# Biaxial strain in the (001) plane needed for Fe2Ni3Pt3 (P-4m2) to reach a target volume per atom

At which biaxial strain in the (001) plane does the volume per atom of Fe2Ni3Pt3 (P-4m2) come to 12.387 Å³, within 0.030 Å³? PET-OMat-S calculations in UPET 0.3.1 were used to find out. The calculations could be set up at -3, -2, -1 and 0 % and at no other settings.

At 0 %, the initial run yielded 12.878 Å³. Because stretching a crystal usually gives it more volume, and because the value so far was too high, the search continued with -2 %. This run gave 12.523 Å³. By linear estimate from the two latest runs, the target lay near -2.8 %. The next run used -3 % and gave 12.372 Å³. The result met the target of 12.387 Å³ within the tolerance, so no further runs were made.

A complete log of the runs, in order of execution, follows.

```
strain (%)  volume per atom (Å³)
0                         12.878
-2                        12.523
-3                        12.372
```